The question is which of 10 crystals that contain cobalt has a net spin moment per atom of 0.831 μB, within 0.070 μB. The net spin moment per atom is calculated for one candidate at a time with r2SCAN in the unnamed code. All structures had been relaxed beforehand, with PBEsol.

Values of density of states near the Fermi level, known for each candidate from previous calculations, are summarised in the following table.

\begin{tabular}{lr}
\hline
candidate & DOS within 0.2 eV of the Fermi level (states/eV per atom) \\
\hline
Fe3CoAuPd (Amm2) & 0.584 \\
Fe3CoNiPd (Cm) & 0.751 \\
In2CoCu (P4/mmm) & 0.343 \\
Co3Ni4Pd (P2/m) & 0.872 \\
Cd2Co3Ni3N2 (P4mm) & 0.452 \\
MnCoNi6 (R-3m) & 1.073 \\
ThCo2As2 (P4/nmm) & 0.354 \\
MgCoPb2O4 (P4/mmm) & 0.275 \\
CoNiCu (I4mm) & 0.679 \\
Al2CoCu (P4/mmm) & 0.267 \\
\hline
\end{tabular}

Among crystals that contain cobalt, a higher density of states near the Fermi level has mostly been found together with a larger net spin moment per atom in earlier results. The choice of the next candidate was guided by this. The search is started with Fe3CoNiPd. Its net spin moment per atom is found to be 1.872 μB. The value lies above the target, and a candidate with a lower density of states near the Fermi level is taken: In2CoCu (0.343 states/eV per atom), which gives 0.195 μB. Following a straight line through the last two results, a density of states near the Fermi level of about 0.498 states/eV per atom should fit. Cd2Co3Ni3N2, with 0.452 states/eV per atom, is the nearest remaining and gives 0.425 μB. Fitting a straight line to the last two results gives a density of states near the Fermi level of about 0.644 states/eV per atom. So CoNiCu is next, at 0.679 states/eV per atom. Its result is 0.816 μB. This crystal is therefore the one that was sought, and the search ends after four runs.